At which biaxial strain in the (010) plane does SiGeSn2O8 (Cmm2) reach a volume per atom of 10.890 Å³, to within 0.040 Å³? This is settled by PBE calculations run in the unnamed code. Available settings for the runs: -1.5, 0, +1.5 and +3 %, and no others.

A first run is made at -1.5 % and gives 10.385 Å³. Result too low at this point. It is known that stretching a crystal usually gives it more volume. Following that, +1.5 % was tried and gave 10.909 Å³.

This meets the tolerance. Search finished. For the record, interpolating between the runs puts exactly 10.890 Å³ near +1.39 %.